Calculations with SevenNet-l3i5 in SevenNet are used to identify which of 14 crystals of space group I4/mmm has a maximum zone-centre phonon frequency without LO shift of 501.52 cm⁻¹, to within 20.00 cm⁻¹. They are done one candidate at a time. The following table gives the volume per atom of the candidates, as obtained in earlier calculations.

| candidate | volume per atom (Å³) |
|---|---|
| Nb2S5 | 35.40 |
| Cs2RbI3 | 57.94 |
| Sn2Pb3O7 | 14.99 |
| ThTc2Si2 | 17.94 |
| Ca2ZrO4 | 14.89 |
| Ca5Te4O | 29.77 |
| AlIr7 | 14.41 |
| VPb2O4 | 14.20 |
| CeAl4 | 20.35 |
| Ba3Zr2Te7 | 37.28 |
| Li4CuF5 | 9.60 |
| BaVBi2 | 33.22 |
| Na2PbO2 | 16.32 |
| Ba2Sr2P2O | 28.79 |

The choice is guided by earlier results for crystals of space group I4/mmm, which show that those with a larger volume per atom mostly have a lower maximum zone-centre phonon frequency without LO shift. The calculation for CeAl4, the first candidate, yields 401.22 cm⁻¹. The value is below the target, which points to a smaller volume per atom. Accordingly, VPb2O4 (volume per atom 14.20 Å³) is calculated and gives 508.83 cm⁻¹. This crystal is therefore the one that was sought, and the search ends here.